I searched for the share of S replaced by Te at which the volume per atom of Li2S (antifluorite) is 22.747 Å³, give or take 0.400 Å³, using PET-OMat-S in UPET 0.3.1. Only 0, 25, 75 and 100 % are available as settings for these runs.

The run at 0 % came first, with 15.410 Å³. After the first result came back too low at an end of the range, the search could only go one way. 25 % was next in line and returned 17.250 Å³. Drawing a straight line through the last two results puts the target near 100 %, so I went to the closest setting, 100 %, and got 23.004 Å³. With that, the target of 22.747 Å³ is met within the tolerance, and the search is done.